Among 11 crystals that contain aluminium, we seek a shear modulus of 19 GPa, within 2 GPa. Each trial is one MACE-MPA-0 calculation in MACE. Start from volume per atom, known for each candidate from earlier calculations.

```
candidate,volume per atom (Å³)
AlFePdRh (Pmmm),13.981
AlGaIn2Sb2As2 (Fmm2),29.633
Al3BSb2As2 (Pmm2),23.680
Al8Co2NiPt (P422),14.524
Al3Ga3AsP5 (P3m1),21.335
AlGa2As3 (Cc),23.650
LaAl2FeO6 (P4/mmm),10.556
SrHfAl2O6 (P-3m1),12.205
TaAlN2 (P-3m1),9.780
MgZnAlCuTe4 (I-4),30.252
TaNbAl2O8 (I-4m2),11.007
```

Earlier results for crystals that contain aluminium show that a larger volume per atom mostly goes with a lower shear modulus. This guides the choice. We start with TaAlN2: 151 GPa. The result is above the target, so we move to a larger volume per atom and take MgZnAlCuTe4, at 30.252 Å³. Result: 18 GPa. This is the one looked for. It agrees with 19 GPa within the tolerance.